Finding the biaxial strain in the (001) plane that gives SiGeO4 (Cmmm) a chosen effective hole mass

The aim is an effective hole mass of 1.43 mₑ for SiGeO4 (Cmmm), within 0.01 mₑ, and the setting to vary is the biaxial strain in the (001) plane. Each run is an mBJ calculation in VASP. For the structures I relied on a prior relaxation with PBEsol, a separate method from the one behind these numbers. The runs I have available cover -1, 0, +1 and +2 % and nothing in between.

At +1 % I obtain 1.50 mₑ. Too high, then. I do not yet know which way to move, so I try 0 %, which gives 1.45 mₑ. That moved in the right direction, though not far enough. The next run is at −1 %, further on, and gives 1.43 mₑ. With 1.43 mₑ at −1 %, I have reached 1.43 mₑ within the tolerance, after three runs in total.